Band gap across crystals that contain nitrogen: a screening study

This search covers 10 crystals that contain nitrogen, and the aim is a band gap of 2.8 eV within 0.1 eV. Candidates are calculated one by one with HSE06@PBE in GPAW. Relaxation of the crystal structures had been done beforehand with PBEsol.

For every candidate, the known mean atomic mass is given in the following table.

| candidate | structure | mean atomic mass (u) |
|---|---|---|
| ZnSiN2 | R3m | 30.37 |
| AlGa9In2N12 | Cm | 43.84 |
| Sr3PN | Pm-3m | 61.57 |
| B6PN5 | R3 | 13.82 |
| Sr3AlN3 | P6_3/m | 47.41 |
| Hf5GeN8 | Pm | 76.94 |
| Ca3NF3 | Pm-3m | 27.32 |
| AlNO4 | P2_1 | 17.50 |
| Si3GeSn2N8 | R3m | 36.17 |
| CsCSN | Pbcm | 47.75 |

Among crystals that contain nitrogen, a higher mean atomic mass has mostly gone with a smaller band gap in earlier results. The choice of candidates follows this trend. A first calculation, for B6PN5, yields a band gap of 4.8 eV. Too high. Next comes Si3GeSn2N8, whose mean atomic mass is higher, at 36.17 u, and its result is 2.8 eV. This crystal is the one the search was looking for, found after two runs.